Target: a mean nearest-neighbour distance of 2.4801 Å ± 0.0030 Å for MgZnSe2 (R3m), by adjusting the thickness of a film with (11-20) faces. Calculations: PBE, the unnamed code. Runs are restricted to 4.1, 8.3, 12.4 and 16.6 Å, and no other settings can be requested.

At 16.6 Å, the calculation gives 2.4865 Å.

12.4 Å is tried next and gives 2.4791 Å. It was the only direction left, because the first run used an extreme setting and its value was too high. This meets the target of 2.4801 Å within tolerance, and the search ends after two runs in total.